Searching among crystals that contain germanium for a given minimum direct gap

Among 16 crystals that contain germanium, the aim is to find one whose minimum direct gap is 2.15 eV, within 0.10 eV. Each candidate is calculated in turn with PBEsol using GPAW.

The following values of formation energy come from earlier calculations on the candidates.

```
candidate           formation energy (eV/atom)
TiGeSn2O8 (P-1)                        −2.0610
GeSnPb2S6 (Amm2)                       −0.3810
HgGeSe2 (Pmn2_1)                       −0.1653
Si3GeC2 (C222_1)                        0.1669
GeC2O6 (C222)                          −0.9774
Si5GeSn2 (P-42m)                        0.1115
Hf2GeSnO8 (Cmm2)                       −2.5723
SiGe2SnO8 (Immm)                       −1.9379
LaTaGe2O8 (I-4m2)                      −2.3245
Sr2CaGa3Ge3H3 (R3)                     −0.5005
Ge3Sn3Te3SeS2 (Cm)                     −0.2621
Ca2GeO4 (P-3m1)                        −2.4407
In2CdGeO6 (R3)                         −1.5571
SiGeO4 (F-43m)                         −2.1045
ScGeSe2I (I-4m2)                       −0.8031
Sr2TiGeO6 (Fm-3m)                      −2.8121
```

Among crystals that contain germanium, a higher formation energy has mostly gone with a smaller minimum direct gap in earlier results, and the search uses this as a guide.

Starting with Sr2TiGeO6, the minimum direct gap comes out at 2.81 eV. Since the value is too high, the search turns to a higher formation energy, choosing LaTaGe2O8 (−2.3245 eV/atom). It gives 2.97 eV. Contrary to the rule of thumb, LaTaGe2O8 took the value further from the target. The formation energy is evidently not the only factor, and the search goes on. Since the value is too high, the search turns to a higher formation energy, choosing In2CdGeO6 (−1.5571 eV/atom). It gives 1.18 eV. Joining the last two results with a straight line points to a formation energy of roughly −1.9730 eV/atom. Of those left, SiGe2SnO8, at −1.9379 eV/atom, is nearest. It gives 1.93 eV. A linear estimate places the target at a formation energy of about −2.0496 eV/atom. The nearest candidate still available is TiGeSn2O8, with −2.0610 eV/atom, and its result is 2.15 eV. That matches the target of 2.15 eV, and the search stops with this crystal.